I want the strain along [0001] under uniaxial stress that brings the transverse strain of Ba3SrNb2O9 (P-3m1) to -0.259 %, within 0.050 %, and I find it through PET-MAD-S 1.6 calculations in UPET. The workflow only runs at a fixed set of settings, so I can choose among -2, -1, +1 and +2 % and no other values.

The run at -2 % comes first and gives 0.510 %. The value so far is too high. Since a crystal that is stretched in one direction usually shrinks across it, I moved to -1 %, which gave 0.252 %. Drawing a straight line through the last two points, I expect the target at about +1.0 %. The run at +1 %, the nearest setting, gives -0.228 %. The search is complete after three runs, as the result falls within the tolerance.